Here are 12 crystals of two elements. We want one whose volume per atom comes to 20.2 Å³, within 0.5 Å³. Candidates are calculated one after another with PBE+D3 in GPAW. The mean atomic mass of each candidate is known in advance, as the table shows:

| candidate | structure | mean atomic mass (u) |
|---|---|---|
| HgTe | P3_121 | 164.1 |
| NaIn2 | I4/mmm | 84.2 |
| ZnS | zinc blende | 48.7 |
| SiO2 | rutile | 20.0 |
| CeS | rock salt | 86.1 |
| Cu2S | R-3m | 53.1 |
| ZnAg | CsCl type | 86.6 |
| ZnSe | zinc blende | 72.2 |
| CdSe | zinc blende | 95.7 |
| Cu2O | R-3m | 47.7 |
| AuBr | zinc blende | 138.4 |
| Cu2Se | R-3m | 68.7 |

In earlier results for crystals of two elements, those with a higher mean atomic mass mostly had a larger volume per atom. This rule shapes which candidate comes next.

Starting with NaIn2, we get 25.8 Å³.

The result is too high. The next pick is ZnS, with a lower mean atomic mass of 48.7 u. It returns 19.4 Å³.

The last two results define a straight line. It reaches the target at a mean atomic mass of roughly 53.1 u. Cu2S, at 53.1 u, is the nearest candidate left, and it gives 19.1 Å³.

With Cu2S, the value went the wrong way. The mean atomic mass clearly does not tell the whole story. We continue. Since the value falls short, the search moves to Cu2Se, whose mean atomic mass of 68.7 u is higher. It gives 19.9 Å³.

That makes this crystal the answer. It took four runs to find it.